### Solution: choosing among crystals of space group Immm by heat capacity at 300 K

Using PBEsol in VASP, we calculate the heat capacity at 300 K of 10 crystals of space group Immm one by one until we find a heat capacity at 300 K of 25.46 J/(K·mol of atoms) within 0.20 J/(K·mol of atoms).

The table below lists the volume per atom for each candidate, taken from earlier calculations.

```
candidate  volume per atom (Å³)
NiW2B2                    10.17
Ba5Se4S                   34.43
Hf3SiO8                   11.17
TaPd2                     15.27
Rb6Te2Se                  47.26
NbPd2                     15.23
Rb6TeSe2                  44.54
Al8RuOs3                  13.76
VPd2                      13.85
Cu2Pt                     12.72
```

Previous results for crystals of space group Immm indicate that the heat capacity at 300 K is mostly higher when the volume per atom is larger. That helps us choose among the candidates. Starting with Al8RuOs3, we find a heat capacity at 300 K of 21.69 J/(K·mol of atoms). As the value falls short of the target, the next candidate is chosen with a larger volume per atom. This is Ba5Se4S (34.43 Å³), which yields 24.82 J/(K·mol of atoms). With the value too low, the next choice is Rb6TeSe2, which has a larger volume per atom of 44.54 Å³ and gives 25.53 J/(K·mol of atoms). This crystal matches the target of 25.46 J/(K·mol of atoms), and the search ends after three runs.